Determination of the strain along [0001] under uniaxial stress at which CuAuSn2 (P-3m1) attains a prescribed minimum optical phonon frequency

The aim is to identify the strain along [0001] under uniaxial stress for which the minimum optical phonon frequency of CuAuSn2 (P-3m1) equals 71.43 cm⁻¹ to within 0.50 cm⁻¹. This is addressed by calculations with UPET at the PET-OMAD-S level. The set of settings for which runs are possible is limited to -3.6, -2.4, -1.2 and 0 %.

The initial run is performed at 0 % and gives 81.43 cm⁻¹. With the first run placed at the extreme setting and its value too high, all remaining candidates lay on one side. Of these, -1.2 % was calculated next and yielded 79.09 cm⁻¹. Since the last step was in the right direction but insufficient, the setting is moved on to -2.4 %, giving 76.69 cm⁻¹. The change moved the result towards the target without reaching it, so the setting is advanced further to -3.6 %. This gives 71.41 cm⁻¹. Since the deviation from 71.43 cm⁻¹ is within the tolerance, this setting was accepted and the search was terminated after four runs.